# The biaxial strain in the (100) plane that gives Al2GaP3 (I-4m2) a chosen strain normal to the plane

For Al2GaP3 (I-4m2), the strain normal to the plane depends on biaxial strain in the (100) plane. The aim is a value of 1.6 %, within 0.1 %. The calculations are done with MACE-MPA-0 in MACE 0.3.16. The settings at which a calculation may be performed are restricted to -2, -1, +1 and +2 %.

A first calculation at +2 % gives -1.3 %. So far the result was too low. It is known that a crystal that is stretched in a plane usually gets thinner across it. That pointed to -1 % as the next setting. The run gave 0.7 %.

The last two runs give a straight line. That line hits the target at roughly -2.4 %. So the next run is at -2 %. It yields 1.5 %. The target is 1.6 %, and this is within the tolerance. We stop here.